Among 9 crystals of space group Cc, we look for a density of 3.690 g/cm³, allowing 0.090 g/cm³. Candidates are calculated one after another with LDA in the unnamed code. Each candidate's mean atomic mass is already available, as shown below.

```
candidate  mean atomic mass (u)
Ga2BSb3                      86
Cu2SnS3                      57
AlGa2P3                      43
SrSeS                        66
PdAsP                        71
Ga2BP3                       41
CaSeS                        50
Ga2InP3                      58
BaSeS                        83
```

Earlier results for crystals of space group Cc show that those with a higher mean atomic mass mostly have a higher density, which guides our choice among them. The first result, for Ga2BSb3, is 6.014 g/cm³. To bring the value down, the search moves to a lower mean atomic mass and takes CaSeS (50 u), which gives 3.760 g/cm³. This is the crystal we were after, which completes the search.